Finding the pressure that gives NiAu3 (Cu3Au type) the wanted volume per atom

Goal: the pressure that brings the volume per atom of NiAu3 (Cu3Au type) to 15.246 Å³, within 0.030 Å³. Each run is a calculation with PBEsol in VASP. The setup allows runs at 0, 2, 4, 6 and 8 GPa, with no settings in between or beyond these.

At 0 GPa the result is 15.396 Å³. The value so far is too high. Since pressure lowers the volume per atom, the next run moves to 4 GPa, which gives 15.083 Å³. Linearly, the last two runs point to about 1.9 GPa. The run at 2 GPa, as close as the settings allow, gives 15.234 Å³. That is close enough to the target of 15.246 Å³, and the search stops after three runs.